We look for the strain along [111] under uniaxial stress that brings the volume per atom of CuBr (zinc blende) to 22.020 Å³, allowing a tolerance of 0.010 Å³. The calculations use PBEsol in GPAW 26.7.0. Since calculations could be done at -1, 0, +1 and +2 % only, the question must be answered among these values.

The first run, at 0 %, gives 22.087 Å³. At present the result is too high. We know that stretching a crystal usually gives it more volume, and this points towards -1 %. That setting gives 22.018 Å³. This is within the tolerance, so the search ends here. For the record, interpolating between the runs gives about -0.97 % as the setting for exactly 22.020 Å³.